The workflow varies the share of Li replaced by Na for LiC (Immm). It stops when the calculated electronic permittivity is within 0.1 of 3.1. All runs use r2SCAN in the unnamed code. Only the settings 0, 33.3, 50, 83.3 and 100 % are available for runs.

The starting setting is 100 %. The calculated value there is 2.5.

With 83.3 %, the second run gives 2.6. It is chosen because the first run, made at the end of the range, gave a value that is too low. Only one side of the range was left to search.

More change in the same direction is needed. The next run uses 50 %. It yields 2.7.

The value approached the target but did not reach it. The setting is moved further, to 33.3 %. There the value is 2.8.

The direction was right, but the step was too small. A run at 0 %, further along, follows. The result is 3.1.

This meets the tolerance. The workflow ends the search.